# The minimum direct gap of AlGa3O6 (R3) as a function of biaxial strain in the (0001) plane, and where it meets the target

At what biaxial strain in the (0001) plane does the minimum direct gap of AlGa3O6 (R3) come to 3.08 eV, within 0.03 eV? Calculations with LDA in SIESTA will settle this. The crystal structures were relaxed beforehand with r2SCAN. We should keep in mind that runs can only be made at the following settings: 0, +1, +2 and +3 %.

We begin at +3 % and obtain 2.84 eV. The first run used a setting at one end of the available range, and its value came out too low. Only settings on one side remain, so the next run uses +2 %. It gives 3.10 eV. The result is close enough to the target of 3.08 eV, and no further runs are needed.